**Candidates from crystals of space group P3m1 with a required effective hole mass**

The question here is which of 9 crystals of space group P3m1 has an effective hole mass of 0.40 mₑ, within 0.01 mₑ. The effective hole mass is calculated one candidate at a time with r2SCAN+D3(BJ) in GPAW. Before these calculations, all structures were relaxed with PBE+D3(BJ). The following table lists the band gap of each candidate, taken from earlier calculations.

| candidate | band gap (eV) |
|---|---|
| Ga6In2Se5S3 | 1.200 |
| Ga7InSe8 | 1.083 |
| Al4Te2SeS | 1.227 |
| AlGa4In3Te8 | 0.518 |
| Ga4In4Se5S3 | 0.982 |
| Sn3SeS5 | 1.081 |
| Ga3InS4 | 1.671 |
| GaIn3Se3S | 0.817 |
| ZnPbNCl | 1.689 |

In earlier results for crystals of space group P3m1, crystals with a larger band gap were mostly found to have a larger effective hole mass. This is taken into account when selecting the next candidate.

The search begins with Ga6In2Se5S3. Its calculated effective hole mass is 0.33 mₑ.

Since the value is too low, the next candidate is Ga3InS4, with a larger band gap of 1.671 eV. Its result is 0.41 mₑ.

Since this is within the tolerance of the target, no further crystals need to be examined.